The task is to find the biaxial strain in the (001) plane at which the mean nearest-neighbour distance of TaNbAsP (Imm2) reaches 2.561 Å, within 0.001 Å. Calculations with PBE in GPAW 26.7.0 answer it. Only -3, -2, -1 and 0 % can be used. Other settings are not available for runs.

At -2 %, the first calculation gives 2.543 Å. The value so far is too low. It is known that stretching a crystal usually moves its atoms apart. The next setting is therefore -1 %. It gives 2.552 Å. The last two runs suggest, on a straight line, a setting of about 0.0 %. The nearest available one is 0 %. At 0 %, the value is 2.562 Å. This is within the tolerance. The search ends.

The runs above are summarized in the table below. They are listed in the sequence in which they were run.

| strain (%) | mean nearest-neighbour distance (Å) |
|---|---|
| -2 | 2.543 |
| -1 | 2.552 |
| 0 | 2.562 |